Calculations with r2SCAN+rVV10 in VASP are used to find the number of layers at which MoS2 (P6_3/mmc) has a band gap of 1.345 eV, within 0.050 eV. Before these calculations, the structures were relaxed with PBE+D3(BJ). Runs are restricted to 1, 2, 3 and 5 layers.

At 3 layers, a value of 1.123 eV is obtained in the first run. This is too low, and one run does not show which way to go, so a second run is made at 1 layer. It gives 1.900 eV. The results at 1 layer and 3 layers bracket the target. A run at 2 layers is therefore made and yields 1.323 eV. The result is close enough to 1.345 eV, so the search is ended. In total, three runs were made.